Among 8 crystals of 5 elements I want to find one with an effective electron mass of 0.63 mₑ, within 0.02 mₑ. The effective electron mass is computed with PBE+D3(BJ) in GPAW 26.7.0 for one candidate after another. These values rest on structures that had already been relaxed, using PBEsol rather than the present method. I start from the band gap of the candidates, which is known from earlier calculations:

| candidate | structure | band gap (eV) |
|---|---|---|
| KBe2BO3F2 | R32 | 6.29 |
| NaLi2AgH8N4 | C2 | 2.29 |
| Ga6In6SbAs2P9 | Pm | 0.39 |
| MgZnGeSnO6 | R3 | 2.44 |
| Al2Ga2SbAsP2 | Pm | 0.36 |
| LiBe2BO3F2 | R32 | 6.29 |
| AlGaIn2SeS3 | Pm | 1.21 |
| Al2In2SbAsP2 | Pm | 0.42 |

Within crystals of 5 elements, earlier results point to a trend: the band gap and the effective electron mass mostly increase together. I choose the next candidate with this in mind.

Starting with Ga6In6SbAs2P9, I get 0.06 mₑ. That is too low, so I turn to a crystal with a larger band gap: LiBe2BO3F2, at 6.29 eV. It gives 0.64 mₑ. This is near enough to 0.63 mₑ, and I take this crystal as the one sought.